At which biaxial strain in its plane does AuBr (single layer) have a mean nearest-neighbour distance of 2.512 Å, within 0.001 Å? We answer this question with PBE calculations in CP2K. The calculations are possible at -1, 0, +1 and +2 % and at no other setting.

We begin with a run at +2 %, which gives 2.502 Å. I start at one end of the range, and the result falls short. This leaves settings on one side only. With 0 %, the value becomes 2.512 Å. The result falls within the tolerance, so no further run is needed.